The aim is to find the strain along [0001] under uniaxial stress for which GaInO3 (R3c) has a band gap of 3.268 eV, with a tolerance of 0.010 eV. Each run is a calculation with HSE06@PBE in GPAW. The atomic positions and cell shapes were taken from a prior relaxation with PBEsol. Calculations are available only at the following settings: 0, +1.5, +3 and +4.5 %.

The first run, at +3 %, gives 3.201 eV. Too low. Since one point says nothing about the direction, we make a second run at +4.5 %, which gives 3.111 eV.

A straight line through the two latest points meets the target at roughly +1.9 %, so the next run is at the nearest available setting, +1.5 %. It yields 3.267 eV. This is within the tolerance, so the search stops here.